# Biaxial strain in the (001) plane needed for a chosen minimum direct gap in SiGe (zinc blende)

At which biaxial strain in the (001) plane does the minimum direct gap of SiGe (zinc blende) reach 1.64 eV, within 0.01 eV? We answer this with PBE calculations in FLEUR. Geometries were taken from an earlier relaxation with PBEsol. The search is limited to -2.25, -1.5, -0.75 and 0 %. Runs at other settings are not possible.

First run: 0 %, giving 1.59 eV. After a first run at the end of the range that came out too low, only one direction is left. −1.5 % gives 1.70 eV. The linear estimate is about −0.68 %. We use −0.75 %, the nearest setting, and obtain 1.65 eV. That matches 1.64 eV within the tolerance, and the search is done.